Searching among single layers for a crystal with a prescribed ionisation energy

The task is to identify, among 11 single layers, a crystal whose ionisation energy equals 5.99 eV within 0.10 eV. Calculations are performed with PBE0@PBE in GPAW for one candidate at a time. All calculations start from crystal structures that had been relaxed beforehand with PBEsol. The following table lists the band gap of each candidate, as known from earlier calculations.

```
candidate  band gap (eV)
CdCl2              6.171
CdBr2              5.277
CdF2               6.704
SiP                3.161
Sb2Se3             1.858
PtSnSeS3           2.450
AlBAs2             2.856
Sb2Te3             1.761
NbSeSCl2           3.041
CdI2               4.158
PbCl2              4.726
```

Since earlier results for single layers show a higher ionisation energy mostly accompanying a larger band gap, this relation serves as a guide in the search.

As the first candidate we take CdCl2. Its ionisation energy comes out at 9.30 eV. Since the result lies above the target, we turn to a crystal with a smaller band gap, namely AlBAs2 at 2.856 eV. It gives 5.79 eV. From the last two results on a straight line, the target lies at about 3.045 eV in band gap. The run on NbSeSCl2 (3.041 eV) gives 5.93 eV. Since the value falls inside the tolerance, the search ends here with this crystal as the one sought.